## Tuning the Fermi velocity of In2Au (R3m) through the strain along [0001] under uniaxial stress

To find the strain along [0001] under uniaxial stress at which In2Au (R3m) attains a Fermi velocity of 10.562 ×10⁵ m/s, within 0.010 ×10⁵ m/s, we performed a series of PBE calculations with VASP 6.6.1. Since runs are possible only at -1.5, -0.75, 0, +0.75 and +1.5 %, the answer is restricted to these values.

The search started from 0 %, which gives a value of 10.610 ×10⁵ m/s.
As this exceeds the target and the direction of the dependence was not yet known, we made a second run at -0.75 % and obtained 10.677 ×10⁵ m/s.
The straight line defined by the last two results crosses the target at approximately +0.54 %, so the next run was made at +0.75 %, the nearest available setting. It yields 10.560 ×10⁵ m/s.
This value lies within the tolerance, so the search was complete after three runs.